Selecting from crystals of space group P3m1 by minimum direct gap

The target is a minimum direct gap of 2.1 eV, with a tolerance of 0.1 eV. We compute candidates from 14 crystals of space group P3m1 one after the other, using LAK in VASP. The crystal structures stem from an earlier relaxation with PBE. The candidates and their known mean atomic mass are:

| candidate | mean atomic mass (u) |
|---|---|
| Cd6Se5S | 91.8 |
| GaIn3N4 | 58.8 |
| YScAlN3 | 33.8 |
| Si5SnC6 | 27.6 |
| GaInN2 | 53.1 |
| Be2CdHgSe4 | 80.9 |
| Si5GeC6 | 23.8 |
| Si5PbC6 | 35.0 |
| Al5GaIn2N8 | 34.1 |
| Ga2InBN4 | 40.1 |
| Al3Sb2As | 66.6 |
| SiGe3 | 61.5 |
| LiYTeSe | 75.6 |
| GaAl3N4 | 25.8 |

Among crystals of space group P3m1, a higher mean atomic mass has mostly gone together with a smaller minimum direct gap in earlier results, and the search makes use of this.

1. We begin with Si5GeC6 and find 4.0 eV.
2. To lower the result, we pick SiGe3, whose mean atomic mass is higher at 61.5 u. The calculation gives 0.6 eV.
3. A straight line through the last two results puts the target at a mean atomic mass of about 44.9 u. Among the remaining candidates Ga2InBN4 comes nearest (40.1 u), and it gives 1.3 eV.
4. Since the result is too low, we go to a lower mean atomic mass: GaAl3N4, at 25.8 u, gives 4.1 eV.
5. A straight line through the two latest results points to a mean atomic mass near 36.0 u. Of the candidates left, Si5PbC6 (35.0 u) fits best. It gives 1.3 eV.
6. A linear estimate from the last two results places the target near a mean atomic mass of 32.4 u. We take YScAlN3, the closest remaining candidate at 33.8 u, and obtain 2.2 eV.

The result lies within the tolerance. We take this crystal as the answer and end the search.